### Searching crystals that contain zirconium for a target mean nearest-neighbour distance

Target: a mean nearest-neighbour distance of 2.149 Å ± 0.030 Å, sought among 13 crystals that contain zirconium. Each candidate is a separate PBEsol calculation in CP2K.

The table below gives the known mean atomic mass for every candidate.

\begin{tabular}{lr}
\hline
candidate & mean atomic mass (u) \\
\hline
PbZrO3 (cubic perovskite) & 69.3 \\
Zr2InC (P6\_3/mmc) & 77.3 \\
ZrHf2GeO8 (P2/m) & 54.1 \\
Zr2Si3Ge3C2 (R3m) & 50.9 \\
Zr2SiGeO8 (C2) & 34.3 \\
Zr2Fe2AsI (R3m) & 82.7 \\
ZrPt (CsCl type) & 143.2 \\
Zr2HfTiN2 (Pm) & 72.8 \\
ZrTi2Pb3O9 (Cm) & 63.5 \\
BaZrAl2O6 (R32) & 37.9 \\
Sr2ZrTiO6 (P4/mmm) & 41.0 \\
BaZrTe3 (P6\_3/mmc) & 122.3 \\
Zr3TiS8 (Amm2) & 48.2 \\
\hline
\end{tabular}

Earlier work on crystals that contain zirconium suggests that their mean atomic masses and mean nearest-neighbour distances mostly rise together, a higher mean atomic mass going with a larger mean nearest-neighbour distance. That guided the selection here.

First candidate: Zr3TiS8, 2.498 Å.

The value is above the target, so Zr2SiGeO8 is chosen for its lower mean atomic mass of 34.3 u. Its result is 1.737 Å.

On a linear estimate the target corresponds to a mean atomic mass of about 41.8 u. Among those left, Sr2ZrTiO6 lies closest with 41.0 u. Its result is 2.142 Å.

This crystal meets the target within the tolerance, and the search finished after three runs.